The question is which biaxial strain in the (0001) plane brings the volume per atom of HfTiSi2C4 (P3m1) to 12.932 Å³, within 0.050 Å³. Calculations with PBE in VASP answer it. The available settings are -3, -1.5, 0, +1.5 and +3 %. No others can be run.

First setting: 0 %. Result: 12.527 Å³. The value so far is too low. It is known that stretching a crystal usually gives it more volume. This points to +1.5 %. The run there gave 12.799 Å³.

The result moved toward the target but did not reach it. A further step, to +3 %, gives 13.073 Å³. The results for +1.5 % and +3 % straddle 12.932 Å³. These settings are neighbours. Neither result is close enough. +1.5 % gives the nearest value, 12.799 Å³. A straight line between the two results meets the target near +2.2 %.